Here we search for one setting. What biaxial strain in the plane normal to [001] brings the pressure of HgS (zinc blende) to 0.9 GPa? We accept any result within 0.1 GPa. The runs use the unnamed code with PBE. Keep in mind that we cannot pick any setting we like. Runs exist for -3, -2.5, -2, -1.5, -1, -0.5, +0.5, +1, +1.5, +2, +2.5 and +3 % and nothing else.

We start at +2 %. The result is -0.5 GPa. So far the value is too low. Since stretching a crystal lowers the pressure in it, the search moves to +1.5 %. That run gives -0.4 GPa. That step helped, but not enough. We take the next one in the same direction, to +1 %. It returns -0.3 GPa. We moved toward the target but stopped short. The next run is at +0.5 %, further on. The result is -0.1 GPa. A linear estimate gives about -2.00 %. We pick -2 %, the closest available setting. The run gives 0.6 GPa. A linear estimate from the last two runs puts the target near -3.07 %. We take the closest setting we have, -3 %. The result is 0.9 GPa. The result lies within the tolerance. The search is over after six runs.